**Selection of a crystal from crystals of space group I4/mmm by its maximum zone-centre phonon frequency without LO shift**

The search is for a crystal among 10 crystals of space group I4/mmm whose maximum zone-centre phonon frequency without LO shift is 290.5 cm⁻¹ within 20.0 cm⁻¹. Calculations with PBEsol in the unnamed code are done for one candidate at a time. For each candidate, mean nearest-neighbour distance is already known from earlier calculations and is listed here:

```
candidate	mean nearest-neighbour distance (Å)
Ti3Cu2	2.6030
HfTi2N3	2.0872
In3Te2S	2.8560
TaW5Mo2	2.7374
Ca2SiO4	1.9341
NiPd2Si6	2.4140
Nb7Ru	2.7863
Mg3Zn2Se5	2.6723
Ti3VC4	2.1144
Ta2NbC3	2.2054
```

For crystals of space group I4/mmm, earlier results show that a larger mean nearest-neighbour distance mostly goes with a lower maximum zone-centre phonon frequency without LO shift. This was used to guide the choice.

Mg3Zn2Se5 was calculated first and gives 256.5 cm⁻¹.

This is too low, so a crystal with a smaller mean nearest-neighbour distance is taken next: Ti3Cu2, with a mean nearest-neighbour distance of 2.6030 Å. It gives 298.1 cm⁻¹.

With the target of 290.5 cm⁻¹ matched within tolerance, the search ends at this crystal after two runs.